### A search over crystals that contain indium for a given elastic constant C11

We search 14 crystals that contain indium for one whose elastic constant C11 equals 189 GPa within 7 GPa. Each candidate requires a calculation with PBEsol, carried out in VASP 6.6.1. The mean nearest-neighbour distance of each candidate is known from earlier calculations and is listed in the following table.

```json
[
  {"candidate": "PaInRu2", "structure": "Heusler", "mean nearest-neighbour distance (Å)": 2.859},
  {"candidate": "Al2GaIn3Sb6", "structure": "P-4m2", "mean nearest-neighbour distance (Å)": 2.712},
  {"candidate": "ZnIn2SnO6", "structure": "R3", "mean nearest-neighbour distance (Å)": 2.058},
  {"candidate": "Al3InAs2N2", "structure": "P-4m2", "mean nearest-neighbour distance (Å)": 2.163},
  {"candidate": "MgScInC2", "structure": "P-4m2", "mean nearest-neighbour distance (Å)": 2.284},
  {"candidate": "In3SbPN", "structure": "P3m1", "mean nearest-neighbour distance (Å)": 2.398},
  {"candidate": "ScInN2", "structure": "P-6m2", "mean nearest-neighbour distance (Å)": 2.149},
  {"candidate": "LiInS2", "structure": "R-3m", "mean nearest-neighbour distance (Å)": 2.628},
  {"candidate": "YAlGaInO6", "structure": "R3", "mean nearest-neighbour distance (Å)": 1.988},
  {"candidate": "Mg2Ga3InO8", "structure": "R-3m", "mean nearest-neighbour distance (Å)": 2.005},
  {"candidate": "InNi2Cu", "structure": "I4/mmm", "mean nearest-neighbour distance (Å)": 2.585},
  {"candidate": "Ga3InP4", "structure": "P-4m2", "mean nearest-neighbour distance (Å)": 2.384},
  {"candidate": "In3Rh2", "structure": "P-3m1", "mean nearest-neighbour distance (Å)": 2.710},
  {"candidate": "InAg2Au", "structure": "P4/mmm", "mean nearest-neighbour distance (Å)": 2.887}
]
```

Since earlier results for crystals that contain indium show that a larger mean nearest-neighbour distance mostly comes with a lower elastic constant C11, the candidates are chosen with this in mind.

Starting with In3SbPN, the elastic constant C11 is found to be 92 GPa.

Too low. We move to a smaller mean nearest-neighbour distance and take Mg2Ga3InO8, whose mean nearest-neighbour distance is 2.005 Å. The result is 274 GPa.

According to a straight line through the last two points, the target lies at a mean nearest-neighbour distance of about 2.189 Å. The remaining candidate closest to this is Al3InAs2N2 (2.163 Å), giving 189 GPa.

This agrees with the target of 189 GPa within the tolerance, which identifies the crystal sought after three runs.